### Which biaxial strain in the (0001) plane gives MgZnO2 (R-3m) the maximum zone-centre phonon frequency without LO shift I want

Goal: a maximum zone-centre phonon frequency without LO shift of 534.78 cm⁻¹ for MgZnO2 (R-3m), within 1.00 cm⁻¹, by adjusting the biaxial strain in the (0001) plane. Calculations: PBE, Quantum ESPRESSO. Runs are possible at -1.5, -0.75, 0, +0.75 and +1.5 % and at no other settings.

At 0 % the result is 520.75 cm⁻¹. Too low so far. With only one point the direction is unclear, so the second run is at −0.75 %, giving 527.57 cm⁻¹. Drawing a straight line through the last two results puts the target near −1.54 %. So next is −1.5 %, giving 534.43 cm⁻¹. That is close enough to 534.78 cm⁻¹, so I ended the search here.